Finding the biaxial strain in the (0001) plane at which HoB2 (P6/mmm) reaches a target mean nearest-neighbour distance

Goal: find the biaxial strain in the (0001) plane that gives HoB2 (P6/mmm) a mean nearest-neighbour distance of 2.19 Å, to within 0.01 Å. Method: PBE in VASP. The available settings are -2, -1, 0, +1 and +2 %. No other values can be run.

First run: 0 %. Result: 2.16 Å.

We try +2 % next, because the value is too low and stretching a crystal usually moves its atoms apart. The run gives 2.19 Å. The result lies within the tolerance, so the search is over.